### Screening of crystals that contain zinc by formation energy

A formation energy of −2.2163 eV/atom, within 0.0700 eV/atom, was sought among 11 crystals that contain zinc by calculating one candidate at a time with r2SCAN in GPAW 26.7.0.

Each candidate's mean atomic mass, known beforehand, is shown below.

```
candidate,structure,mean atomic mass (u)
ZnHg4Te4Se,I-4,145.71
Zn3CdTe2Se2,Cmm2,90.21
ZnCd2O3,P-6m2,56.37
Zn2PBr,P-6m2,60.41
Mg3ZnCd2O6,Pm,38.26
ZnPbS2,P-4m2,84.17
Zn2TeSe,P3m1,84.33
ZnHg2Se3,P3m1,117.25
MgZnO2,Pna2_1,30.42
Ba2ZnWS6,Fm-3m,71.62
Zn4TeSe3,P-43m,78.25
```

Among crystals that contain zinc, a higher mean atomic mass has been found in earlier results to go mostly with a higher formation energy, and the choice of candidates was guided accordingly. The first candidate is Ba2ZnWS6, whose formation energy was calculated as −1.2755 eV/atom. This result is too high, so a candidate with a lower mean atomic mass was taken next: Mg3ZnCd2O6, with a mean atomic mass of 38.26 u. It gave −2.0424 eV/atom. Drawing a straight line through the last two results gives a mean atomic mass of about 30.70 u. Calculation of MgZnO2, the nearest remaining candidate at 30.42 u, yielded −2.2459 eV/atom. The result matches the target of −2.2163 eV/atom, and the search among the crystals was ended.